Using SevenNet-0+D3(BJ) in SevenNet, candidates from 11 crystals of space group Pmm2 are calculated in turn to find a maximum zone-centre phonon frequency without LO shift of 419.1 cm⁻¹, within 20.0 cm⁻¹. The table gives the mean atomic mass of each candidate, known in advance.

```
candidate	mean atomic mass (u)
BC2N	12
TiSnN2Cl2	44
AlInSbAs	85
ZrTiN2Cl2	40
YAgSO	61
NaYSO	40
NaLiTa2O6	49
SrMgZrHfO6	48
AlGaSbAs	73
WMo3S8	61
Ti2BrN2Cl	40
```

Guide for the choice: in earlier results for crystals of space group Pmm2, mean atomic mass and maximum zone-centre phonon frequency without LO shift mostly move in opposite directions, a higher mean atomic mass with a lower maximum zone-centre phonon frequency without LO shift.

First candidate: NaYSO, with a maximum zone-centre phonon frequency without LO shift of 445.3 cm⁻¹.

Since the value is too high, TiSnN2Cl2 is tried next for its higher mean atomic mass of 44 u. It gives 704.6 cm⁻¹.

The result for TiSnN2Cl2 moved away from the target, against the rule of thumb, so the mean atomic mass is not all that counts. The search goes on. Since the value is too high, WMo3S8 is tried next for its higher mean atomic mass of 61 u. It gives 418.7 cm⁻¹.

That matches the target of 419.1 cm⁻¹ within the tolerance. Search done after three runs.